Which of 10 crystals of space group R3m that contain oxygen has a static permittivity of 34.34, within 2.00? We calculate the static permittivity one candidate at a time with r2SCAN in the unnamed code. Earlier calculations give the minimum direct gap of each candidate:

\begin{tabular}{lr}
\hline
candidate & minimum direct gap (eV) \\
\hline
BaTiO3 & 3.243 \\
LiHO & 5.593 \\
KNbO3 & 3.674 \\
RbKNb2O6 & 2.897 \\
ZrSnO3 & 3.202 \\
Rb2IBrO6 & 3.813 \\
KBrO3 & 4.201 \\
NaNbO3 & 3.876 \\
PbTiO3 & 2.733 \\
ScAlSb2O6 & 3.766 \\
\hline
\end{tabular}

Earlier results show that crystals of space group R3m that contain oxygen with a larger minimum direct gap mostly have a lower static permittivity. The selection follows this trend.

The calculation begins with LiHO and yields 7.17.

The value is too low. KBrO3, with a smaller minimum direct gap (4.201 eV), gives 6.26.

Contrary to the rule of thumb, KBrO3 moved the result away from the target. The minimum direct gap alone does not decide, and the search goes on. Since the value lies below the target, we turn to Rb2IBrO6, whose minimum direct gap is smaller at 3.813 eV. It gives 6.67.

Too low. A smaller minimum direct gap is needed, so BaTiO3 (minimum direct gap 3.243 eV) is calculated, giving 38.97.

Since the value lies above the target, we turn to KNbO3, whose minimum direct gap is larger at 3.674 eV. It gives 33.37.

This crystal fulfils the requirement, and the search is complete after five runs.